## Tuning the lattice parameter a of Si4C (I-4m2) by varying the share of Si replaced by Sb

To find the share of Si replaced by Sb at which Si4C (I-4m2) has a lattice parameter a of 3.5423 Å (within 0.0040 Å), I ran PBEsol calculations in VASP 6.6.1. Runs are restricted to the following settings: 0, 2.5, 6.25 and 12.5 %.

Starting at 12.5 %, the result is 3.5911 Å.

The opening run was at the limit of the settings and gave too high a value. All other settings are therefore on the same side, and 6.25 % came next. It returned 3.5424 Å. The value is acceptably close to 3.5423 Å, so no further runs are needed.